I search for the thickness of a film with (110) faces at which the electron affinity of NbN (I4_1md) comes to 2.479 eV, accepting a deviation of 0.003 eV. Each run is an r2SCAN calculation in the unnamed code. For the calculations, I am limited to 5.1, 9.3, 13.4 and 17.5 Å.

I start at 17.5 Å, which gives 2.470 eV.

Starting from the extreme setting gave a value that is too low, so I move inward to 9.3 Å. The result is 2.502 eV.

Between 9.3 Å and 17.5 Å the result passes the target, so my next run is at 13.4 Å. It yields 2.478 eV.

This satisfies the tolerance, so no further run is needed.

I collect all of these runs in the following table, in the order in which I made them.

```
thickness (Å)  electron affinity (eV)
17.5                            2.470
9.3                             2.502
13.4                            2.478
```